**Matching a target lattice parameter c of C4S3N5 (P-1) through adjustment of the pressure**

The question considered here is which pressure brings the lattice parameter c of C4S3N5 (P-1) to 9.7269 Å, to within 0.0200 Å. It is answered by calculations in the unnamed code with r2SCAN+D3(BJ). Runs were possible at 0, 1, 2 and 4 GPa only, and the discussion below is confined to these settings.

A first run is made at 0 GPa, yielding 9.9120 Å. At 2 GPa, the calculation gives 9.6241 Å. This setting was selected because the preceding value was too high and because pressure usually shortens the lattice parameters. A straight line through the last two results reaches the target at about 1.3 GPa. The nearest available setting is 1 GPa, which gives 9.7400 Å. With this result, the target of 9.7269 Å is met within the tolerance, and the search concludes after three runs.